### Exercise: finding a wanted Debye temperature among crystals that contain lithium

Exercise: search 11 crystals that contain lithium for a Debye temperature of 375.94 K. The tolerance is 10.00 K. We calculate one candidate at a time with CHGNet 0.3.0 in the chgnet package.

We already know the volume per atom for every candidate from earlier calculations. They are collected in the following table.

| candidate | volume per atom (Å³) |
|---|---|
| Li2NbVO6 (R-3) | 10.395 |
| LiTiO2 (P4/mmm) | 8.823 |
| Li2TiTeO6 (Pmm2) | 12.000 |
| Li4Co3RuO8 (R-3m) | 8.613 |
| LiZnAs (half-Heusler) | 17.801 |
| Li4Mn3FeAs4O16 (Pm) | 12.026 |
| Li2TiMoO6 (R3) | 10.977 |
| LiNbO3 (R-3) | 11.689 |
| Li2TiCoO4 (C2/m) | 9.364 |
| Li2NbSbO6 (R-3) | 10.980 |
| LiCrS2 (P-3m1) | 16.045 |

Earlier results for crystals that contain lithium show a trend. Those with a larger volume per atom mostly have a lower Debye temperature. We use this to guide the choice.

The search begins with Li2NbSbO6, which gives 564.18 K. The last result lies above the target. We pick LiCrS2, since its volume per atom of 16.045 Å³ is larger. Its result is 369.31 K. The result agrees with the target 375.94 K within the tolerance. The search ends with this crystal after two runs.